The task is to find the biaxial strain in the (001) plane at which MnCdTeSe (Cm) has a volume per atom of 30.18 Å³, to within 0.02 Å³. The volume per atom is calculated with SevenNet-l3i5 in SevenNet. Only the settings -1.5, -1, -0.5 and 0 % are available for the runs, so the answer has to be one of these.

Starting at 0 %, we obtain 30.61 Å³. The value so far is too high. Since stretching a crystal usually gives it more volume, the next setting to try is -0.5 %, which gives 30.46 Å³. A straight line through the last two runs reaches the target at about -1.43 %. The nearest available setting is -1.5 %, which gives 30.19 Å³. This meets the target of 30.18 Å³ within the tolerance, and the search ends.